### Shear modulus across crystals of space group P-1 and the search for a target value

Among 10 crystals of space group P-1, I looked for one with a shear modulus of 85 GPa to within 3 GPa. The calculations were done with PET-OMat-S in UPET, one candidate at a time. Earlier calculations give the volume per atom for every candidate, as follows:

```
candidate,volume per atom (Å³)
Mo6PbSe4S4,20.635
AgAuPt3,16.403
CoCuAs4,17.729
Ir2WMoO8,11.518
Si5Pb,23.216
MnAs4,18.409
FeCuRh2F12,12.643
Sc6Al3GaIn2N12,10.903
Rb3AgAu2C6N6,27.584
ScAlBr2Cl4,25.074
```

The choice was guided by earlier results for crystals of space group P-1, where those with a larger volume per atom mostly had a lower shear modulus.

1. Starting with MnAs4, the result was 59 GPa.
2. The value is too low, so the next choice was FeCuRh2F12, whose volume per atom is smaller at 12.643 Å³. It came out at 28 GPa.
3. Against the rule of thumb, FeCuRh2F12 took the result further from the target. So the volume per atom is only part of the picture, and the search continues. Since the result is below the target, I moved to a smaller volume per atom and took Sc6Al3GaIn2N12 (10.903 Å³), which gave 114 GPa.
4. A linear estimate from the last two results points to a volume per atom of about 11.490 Å³. I took Ir2WMoO8, the nearest of those left with 11.518 Å³, and got 86 GPa.

That matches the target of 85 GPa within the tolerance, so this is the crystal I was looking for. It took four runs to find it.